This section concerns the biaxial strain in the (001) plane needed for the band gap of Pb4Bi4Te5Se5 (Pm) to reach 0.441 eV, within a tolerance of 0.005 eV. I ran rev-vdW-DF2 calculations in VASP at successive settings. Calculations can be carried out only at the following settings: 0, +0.8, +1.6 and +2.4 %.

I began at 0 % and obtained 0.507 eV. Starting from an extreme setting gave a value that was too high. With every remaining setting on one side, +1.6 % was tried next, and the result was 0.438 eV. With this value inside the tolerance, I stopped the search after two runs in total.